The pressure at which the lattice parameter c of Si5GeN8 (R-3m) attains 13.6131 Å, to within 0.0090 Å, is to be determined. For this purpose, calculations are carried out with PBE using VASP. The settings open to calculation are restricted to 0, 1.5, 3 and 6 GPa.

The starting point is 6 GPa, for which 13.5961 Å is found. Because the current result is too low and pressure usually shortens the lattice parameters, the search proceeds to 1.5 GPa. The value found there is 13.6646 Å.

Since the target falls between the values obtained at 1.5 GPa and 6 GPa, a run at 3 GPa, which lies between these settings, follows. The result is 13.6412 Å. No setting meets the tolerance. The settings 3 GPa and 6 GPa are neighbours, and their results enclose the target of 13.6131 Å without either coming close enough. Of the two, 6 GPa comes closest, giving 13.5961 Å. Interpolating linearly between them, the target would be reached at about 4.9 GPa.